**Adjustment of share of S replaced by Se for a prescribed mean nearest-neighbour distance of Cd2TeS (P3m1)**

The share of S replaced by Se at which the mean nearest-neighbour distance of Cd2TeS (P3m1) comes to 2.681 Å, within 0.004 Å, is sought. Calculations were performed with PBEsol in the unnamed code. No settings other than 0, 33.3, 66.7 and 100 % were considered in the calculations.

The search is started at 66.7 %, where 2.633 Å is obtained. As the value is too low and a single run gives no direction, a further run at 0 % is required. It gives 2.596 Å. Since the last step was in the wrong direction, the next run is made at 100 %, on the opposite side. It yields 2.679 Å. The deviation from the target is within the tolerance. The search was therefore closed.